The aim is to find the biaxial strain in the (11-20) plane at which TaNbN2 (P-6m2) has a maximum zone-centre phonon frequency without LO shift of 605.58 cm⁻¹, to within 3.00 cm⁻¹. Each trial setting is calculated with PBE using the unnamed plane-wave code. Runs are available at 0, +1, +2 and +3 % and at no other settings.

The search opens with a run at +1 %, which gives 621.21 cm⁻¹. The result is higher than wanted. Which way to move is not yet known from one run, so the next calculation is at +2 %. It gives 603.67 cm⁻¹. With this result inside the tolerance, we stop after two runs. Interpolation between the runs puts the setting for 605.58 cm⁻¹ itself at about +1.89 %.